The task is to find the share of Cd replaced by Mg at which Cd4Te2SeS (Pmm2) has a formation energy of -1.02 eV/atom, to within 0.03 eV/atom. The calculations use PBEsol in VASP 6.6.1. The runs were limited to 0, 25, 50, 75 and 100 %, and any answer has to be chosen from among these settings.

We begin at 0 %, where the calculation gives -0.46 eV/atom.

The search began at one boundary of the settings, where the value proved too high. Moving to the only side left, it tries 50 % and finds -0.75 eV/atom.

From the last two runs, a linear estimate places the target at roughly 97 %. The next run is at 100 %, the closest available setting, and yields -1.03 eV/atom.

This is close enough to -1.02 eV/atom to stop, after three runs in total.